# Target work function: a search among films with (001) faces that contain silicon

We are looking among 11 films with (001) faces that contain silicon for one with a work function of 3.6 eV, give or take 0.1 eV. Candidates are calculated one by one with PBEsol in VASP.

For each candidate, the mean nearest-neighbour distance from earlier calculations is listed below.

```
candidate	crystal structure	film	mean nearest-neighbour distance (Å)
Ru2Si(001)	Pnma	11.1 Å	2.417
CoNiSi(001)	Pnma	10.5 Å	2.269
PtSi(001)	Pnma	11.9 Å	2.405
LaSi(001)	Pnma	6.0 Å	2.695
Ta3Si5Ge(001)	C2	13.2 Å	2.575
HfSi(001)	–	8 Å, Hf at the surface	2.535
CoNiSi2(001)	P2_1	8.8 Å	2.290
Ni3IrSi4(001)	–	9 Å, Ir at the surface	2.336
TiNbSi4(001)	C2/m	21.5 Å	2.482
Ni3PdSi4(001)	–	11 Å, Pd at the surface	2.276
CoSi(001)	P2_13	4.4 Å	2.269
```

For films with (001) faces that contain silicon, earlier results point to a trend: as the mean nearest-neighbour distance goes up, the work function mostly goes down. So a larger mean nearest-neighbour distance suggests a smaller work function, and we pick accordingly.

For the first candidate, TiNbSi4(001), the work function is 4.5 eV.

Above target, so on to LaSi(001), where the mean nearest-neighbour distance is larger (2.695 Å). It gives 3.0 eV.

Linear estimate from the last two results: a mean nearest-neighbour distance of about 2.610 Å. Among the candidates left, Ta3Si5Ge(001) is closest (2.575 Å) and gives 4.3 eV.

That wraps up the search. Going by the results so far and the rule we used to guide it, the crystal we want should have a mean nearest-neighbour distance between 2.575 Å and 2.695 Å, but none of the untried candidates falls in that range. The closest result was LaSi(001)'s, at 3.0 eV.